**Search for a transverse speed of sound target among crystals of space group P3m1**

Problem: which of 11 crystals of space group P3m1 has a transverse speed of sound of 2.91 km/s within 0.09 km/s? The transverse speed of sound is calculated one candidate at a time with PET-OMat-S in UPET. Known mean nearest-neighbour distance of the candidates (earlier calculations):

\begin{tabular}{lr}
\hline
candidate & mean nearest-neighbour distance (Å) \\
\hline
Cd6TeSeS4 & 2.6021 \\
B6Sb5As & 2.2293 \\
TiCo8W3 & 2.4517 \\
HfTaNbN3 & 2.2127 \\
NiCu3Pt & 2.4299 \\
ScAl2InN4 & 1.9736 \\
AlInAs2 & 2.5399 \\
NiPd2WSi2 & 2.5526 \\
EuSnN2 & 2.1715 \\
Hf2VCN2 & 2.1811 \\
Ga3AsPN & 2.1983 \\
\hline
\end{tabular}

The choice is guided by earlier results for crystals of space group P3m1, in which a larger mean nearest-neighbour distance was mostly accompanied by a lower transverse speed of sound.

B6Sb5As is calculated first. Its transverse speed of sound is 3.79 km/s.

Since the value lies above the target, TiCo8W3 is chosen for its larger mean nearest-neighbour distance of 2.4517 Å. It yields 2.88 km/s.

The tolerance is met, and this crystal is the one looked for. The search took two runs.